Which of the 12 crystals of space group Imm2 that contain tellurium reaches a maximum zone-centre phonon frequency without LO shift of 257.7 cm⁻¹, within 8.0 cm⁻¹, follows from calculations with PBEsol in the unnamed code, run for one candidate at a time.

Earlier calculations provide the volume per atom of every candidate. The table shows these values.

```
candidate    volume per atom (Å³)
MgCd2Te3                    33.88
Sc2GeTe3Se                  26.80
Cd4HgTe5                    34.23
Zn2CdHg2Te5                 31.70
Ga2Te3                      30.63
Zn3Te2Se                    25.96
Mg2Zn2CdTe5                 31.25
Zn4BeTe2Se3                 23.33
Cu2GeTeS2                   20.35
GeBi2Te3Se                  31.73
MgZn2Te3                    29.66
Cd2HgTe3                    34.27
```

Earlier results for crystals of space group Imm2 that contain tellurium show that those with a larger volume per atom mostly have a lower maximum zone-centre phonon frequency without LO shift. This guides the choice of candidates. The search starts with MgCd2Te3, whose maximum zone-centre phonon frequency without LO shift comes out at 247.6 cm⁻¹. The value is too low, so GeBi2Te3Se, with a smaller volume per atom of 31.73 Å³, comes next and gives 194.8 cm⁻¹. Contrary to the rule of thumb, the value for GeBi2Te3Se lies further from the target, so other factors besides the volume per atom play a part. Since the value lies below the target, the search picks MgZn2Te3, whose volume per atom of 29.66 Å³ is smaller. It gives 260.2 cm⁻¹. The search ends here, after three runs, with this crystal as the answer.